Which of the crystals of space group I4/mmm has the effective hole mass we are after?

Here we search for an effective hole mass of 1.36 mₑ, within 0.04 mₑ, among 8 crystals of space group I4/mmm. Candidates are calculated one at a time with LAK in VASP. All calculations start from structures relaxed beforehand with PBEsol. The table below lists the band gap for each candidate, taken from earlier calculations.

| candidate | band gap (eV) |
|---|---|
| La2MgO4 | 3.0 |
| Ca5Te4O | 1.6 |
| Li3ICl2 | 5.5 |
| Mg3Cd2O5 | 1.8 |
| YSc2AlN4 | 1.0 |
| MgSc2O4 | 3.0 |
| Sc3AlN4 | 1.0 |
| Lu2MgO4 | 4.0 |

Among crystals of space group I4/mmm, earlier results show the effective hole mass mostly rising with the band gap: a larger band gap usually means a larger effective hole mass. This guides the search.

First we calculate Mg3Cd2O5 and obtain 0.73 mₑ.

We need a higher result, which points to a larger band gap. Lu2MgO4, with 4.0 eV, gives 1.35 mₑ.

The result is within the tolerance, and this crystal is the one the search was after.